I need the strain along [0001] under uniaxial stress at which ZrTaNb2N4 (P-6m2) has a density of 10.119 g/cm³, with a tolerance of 0.020 g/cm³. To find it I ran PBEsol calculations in Quantum ESPRESSO at several settings. For this check, calculations are possible at -3, -1.5, 0, +1.5 and +3 % only, and I cannot add intermediate settings.

At 0 % the result is 9.960 g/cm³. The value so far is too low. Since stretching a crystal usually lowers its density, I moved to -3 %, which gave 10.127 g/cm³. That meets the target within tolerance. I ended the search after two runs. An interpolation between the runs puts the exact value of 10.119 g/cm³ at about -2.86 %.